The task in this entry is to find, among 9 films with (11-20) faces, one whose ionisation energy is 4.67 eV within 0.06 eV. Each candidate is calculated separately with vdW-DF-C09 in SIESTA. The structures used here had been relaxed beforehand with PBE, not with the method of the calculations themselves.

For each candidate, the table gives its band gap from earlier calculations.

```
candidate,crystal structure,film,band gap (eV)
AlWN2(11-20),P3m1,6.0 Å,0.338
Al2AsP(11-20),P3m1,11.9 Å,1.624
Li4CuAgSb2(11-20),R3m,11.5 Å,0.160
AlInSbAs(11-20),P3m1,10.9 Å,0.825
Al2Ga3As5(11-20),R3m,8.1 Å,1.147
CrAuO2(11-20),R-3m,6.1 Å,0.212
TiSiC2(11-20),P3m1,8.0 Å,0.665
MgZnCdO3(11-20),P3m1,5.0 Å,1.479
ScGaN2(11-20),P3m1,6.8 Å,1.982
```

Earlier results for films with (11-20) faces show that those with a larger band gap mostly have a higher ionisation energy, and I use this to guide the choice.

TiSiC2(11-20) comes first and gives 3.96 eV. The result stays under the target, so the next candidate should have a larger band gap. For MgZnCdO3(11-20), with 1.479 eV, I get 5.34 eV. Drawing a straight line through the two latest results, I expect the target at a band gap of roughly 1.084 eV. Among those left, Al2Ga3As5(11-20), at 1.147 eV, is nearest, and I obtain 5.11 eV. Too high. I therefore pick AlInSbAs(11-20), whose band gap is smaller at 0.825 eV, and obtain 4.95 eV. The search ends without a match. From the results so far and the rule that guided the search, the wanted crystal should have a band gap between 0.665 eV and 0.825 eV, but none of the untried candidates falls in that range. The closest result was that of AlInSbAs(11-20), at 4.95 eV.